Finding a crystal with a specified mean nearest-neighbour distance among crystals that contain oxygen

The search is for a crystal among 14 crystals that contain oxygen whose mean nearest-neighbour distance is 2.1284 Å within 0.0200 Å. Calculations with vdW-DF-cx in SIESTA are done for one candidate at a time. The following table lists the mean atomic mass of the candidates, which is known beforehand.

| candidate | mean atomic mass (u) |
|---|---|
| ZnAlGaO4 (Imma) | 32.30 |
| WMoO6 (Amm2) | 46.97 |
| PbTiO3 (cubic perovskite) | 60.61 |
| Mg4SiSnO8 (F-43m) | 26.57 |
| GaCuO2 (Cmmm) | 41.32 |
| MgGeO2 (P4mm) | 32.23 |
| Ba3ZrHf2O9 (Cmmm) | 66.95 |
| ScGaCu2O4 (P-3m1) | 38.22 |
| HfAg2SnO4 (Cm) | 72.12 |
| MgZnAl2Ga2O8 (Imm2) | 29.36 |
| SrCaSn2O6 (P4/mmm) | 46.11 |
| LiLa4AgO8 (Cmmm) | 57.03 |
| LiNbO3 (R-3) | 29.57 |
| Si2GeO6 (C222) | 24.98 |

Earlier results for crystals that contain oxygen indicate that those with a higher mean atomic mass mostly have a larger mean nearest-neighbour distance, and the choice was guided by this. The first candidate is HfAg2SnO4, for which a mean nearest-neighbour distance of 2.2163 Å is obtained. As the result is above the target, Ba3ZrHf2O9 was chosen next for its lower mean atomic mass (66.95 u). This gives 2.2595 Å. The rule of thumb fails for Ba3ZrHf2O9, whose result is further from the target. This shows that mean atomic mass is not the whole story, and the search continues. To bring the result down, LiLa4AgO8 was tried, having a lower mean atomic mass of 57.03 u. It gives 2.1240 Å. The search therefore stops here, since this is the crystal that was sought.